# Finding the biaxial strain in the (001) plane that gives TiFe2Sn (Heusler) a chosen minimum optical phonon frequency

Which biaxial strain in the (001) plane gives TiFe2Sn (Heusler) a minimum optical phonon frequency of 238.01 cm⁻¹, within 0.40 cm⁻¹? This is found by calculation, with r2SCAN in GPAW 26.7.0. Runs are possible only at -2.4, -1.6, -0.8 and 0 %.

First run at 0 %: the result is 239.89 cm⁻¹. The first run used the setting at one end of the range, and its value was too high. Only settings on one side remain, so -1.6 % is next. It gives 234.69 cm⁻¹. On a linear estimate the target lies at about -0.58 %. The nearest setting that can be used is -0.8 %. It gives 237.88 cm⁻¹. This lies close enough to the target of 238.01 cm⁻¹, and the search stops after three runs.